This search addresses the biaxial strain in the (001) plane at which NbCrCN (P4/mmm) attains a density of 6.97 g/cm³ (tolerance 0.01 g/cm³), using VASP at the PBEsol level. Only the settings 0, +0.8, +1.6 and +2.4 % were accessible to the calculations.

The first run, at 0 %, gives 7.16 g/cm³. The current value was too high. Given that stretching a crystal usually lowers its density, a run at +0.8 % was carried out, and 7.07 g/cm³ was found. From a straight line through the two most recent results, the target is expected at about +1.69 %. At +1.6 %, the nearest available setting, 6.97 g/cm³ is obtained. The tolerance is therefore satisfied, and the search was completed after three runs.

The calculations described above are collected below, ordered as they were performed.

```
strain (%)  density (g/cm³)
0                      7.16
0.8                    7.07
1.6                    6.97
```